The task is to find the strain along [001] under uniaxial stress at which WSeS (Pm) has a volume per atom of 19.569 Å³. A result within 0.020 Å³ counts. We use r2SCAN+D3(BJ) in VASP 6.6.1. We can only run the calculation at a fixed set of settings. These are 0, +0.75, +1.5 and +2.25 %.

The first run is at 0 %. It gives 19.272 Å³.

So far the value is too low. Since stretching a crystal usually gives it more volume, the search moves to +1.5 %. That run gives 19.560 Å³. That meets the tolerance. No further runs are needed.